### Finding the biaxial strain in the (0001) plane that gives Al3GaO6 (R3) the wanted minimum direct gap

This page tracks a search: what biaxial strain in the (0001) plane brings the minimum direct gap of Al3GaO6 (R3) to 4.0 eV, to within 0.1 eV? The calculations use PBE in Quantum ESPRESSO 7.5. We can run the calculations only at 0, +0.8, +1.6 and +2.4 %.

At 0 %, the first calculation yields 4.6 eV. We begin at the edge of the range and get a value that is too high. This leaves one direction open, so we continue with +1.6 % and obtain 4.2 eV. The linear estimate from the last two runs points to about +2.40 %, so we run the nearest setting, +2.4 %, and get 4.0 eV. That is close enough to the target of 4.0 eV, and the search ends.